Selecting from crystals of two elements by mean nearest-neighbour distance

Problem: which of 12 crystals of two elements has a mean nearest-neighbour distance of 2.1191 Å, within 0.0400 Å? We calculate the mean nearest-neighbour distance one candidate at a time, with r2SCAN+SOC in the unnamed plane-wave code. We already have the mean atomic mass for each crystal. It is shown in the table.

```json
[
  {"candidate": "La3Pb (Cu3Au type)", "mean atomic mass (u)": 155.98},
  {"candidate": "Pt3Re (I4/mmm)", "mean atomic mass (u)": 192.86},
  {"candidate": "W3N (P6_322)", "mean atomic mass (u)": 141.38},
  {"candidate": "IrMo3 (Pm-3n)", "mean atomic mass (u)": 120.02},
  {"candidate": "Au3Pt (I4/mmm)", "mean atomic mass (u)": 196.50},
  {"candidate": "Cd2Cu (antifluorite)", "mean atomic mass (u)": 96.12},
  {"candidate": "HfO2 (Pnma)", "mean atomic mass (u)": 70.16},
  {"candidate": "GaSn (wurtzite)", "mean atomic mass (u)": 94.22},
  {"candidate": "ScSb (rock salt)", "mean atomic mass (u)": 83.36},
  {"candidate": "V5Ir (Cmmm)", "mean atomic mass (u)": 74.49},
  {"candidate": "Hf2In5 (P4/mbm)", "mean atomic mass (u)": 133.01},
  {"candidate": "InN (wurtzite)", "mean atomic mass (u)": 64.41}
]
```

For crystals of two elements, earlier results link the mean atomic mass to the mean nearest-neighbour distance. A higher mean atomic mass mostly comes with a larger mean nearest-neighbour distance. The search follows this trend. We start with ScSb. The calculation gives 2.9407 Å. Too high. Next comes HfO2, with a lower mean atomic mass of 70.16 u. It yields 2.1368 Å. That is close enough to 2.1191 Å. This crystal is our answer.